Calculations with PBE in the unnamed plane-wave code were used to find the biaxial strain in the (0001) plane at which the maximum zone-centre phonon frequency without LO shift of Mg2Cd2TeSe3 (P3m1) came to 292 cm⁻¹, to within 1 cm⁻¹. Runs were available for 0, +1.2, +2.4 and +3.6 %, and only for these.

The run at 0 % came first and yielded 297 cm⁻¹.

With the first run at the end of the range and its value too high, only one direction was left to search. The run at +1.2 % followed and returned 292 cm⁻¹.

This lay close enough to 292 cm⁻¹, and the search was ended after two runs.